### What pressure gives SiO2 (P3_121) the refractive index we are after

The question was at which pressure the refractive index of SiO2 (P3_121) reaches 1.636, to within 0.004. I've tried to answer it with PBEsol calculations in VASP. We can run at 0, 3, 6 and 9 GPa, but not at anything in between or beyond those.

The first run, at 0 GPa, gave 1.575. The opening run took the setting at one limit of the range and fell short. Every remaining candidate therefore lay on one side, and 3 GPa came next, giving 1.610. Fitting a straight line to the last two runs points to about 5.2 GPa. The run at 6 GPa, as close to that as the settings allow, gave 1.635. That falls within the tolerance, so no further runs were needed.